We seek a crystal among 13 crystals that contain carbon with a band gap of 1.782 eV, within 0.200 eV. The band gap is computed for one candidate at a time. The calculations use HSE06@PBE in GPAW. The structures used here come from a relaxation with PBE. The table below lists the known mean atomic mass of each candidate.

| candidate | structure | mean atomic mass (u) |
|---|---|---|
| SrC2 | I4/mmm | 37.21 |
| Si5GeSnC5 | P3 | 32.65 |
| CaPbB4C4 | I422 | 33.86 |
| SiC3O8 | P3m1 | 16.01 |
| ZrSi5C6 | P31m | 25.31 |
| NbTlC2 | P6_3mc | 80.33 |
| Sr2SiCO6 | R32 | 31.13 |
| Si5GeC6 | P31m | 23.76 |
| CaC2 | I4/mmm | 21.37 |
| MgCdC2O6 | R-3 | 25.67 |
| Si3CO8 | Fmm2 | 18.69 |
| Ag2CO3 | C2/m | 45.96 |
| Si7SnC8 | Pm | 25.71 |

Earlier results for crystals that contain carbon show a pattern. Those with a higher mean atomic mass mostly have a smaller band gap. This guides the choice.

1. SrC2 is calculated first. Its band gap is 2.918 eV.
2. The value is too high. We choose Ag2CO3, whose mean atomic mass is higher, at 45.96 u. It returns 1.909 eV.

That is the crystal we wanted. The search took two runs.